At which pressure does the volume per atom of AlNi (CsCl type) reach 11.79 Å³, within 0.02 Å³? Calculations with MEAM in LAMMPS answer this. Runs are available only at 0, 1.5, 3 and 4.5 GPa.

First result: 11.91 Å³, at 0 GPa. The current value is too high. Pressure lowers the volume per atom, so 3 GPa is the next choice, and it gives 11.69 Å³. A linear estimate from the last two runs puts the target at about 1.6 GPa, so we run the closest setting, 1.5 GPa, and get 11.80 Å³. The target, 11.79 Å³, is met within tolerance, and the search ends.

The table lists every run above in order.

\begin{tabular}{lr}
\hline
pressure (GPa) & volume per atom (Å³) \\
\hline
0 & 11.91 \\
3 & 11.69 \\
1.5 & 11.80 \\
\hline
\end{tabular}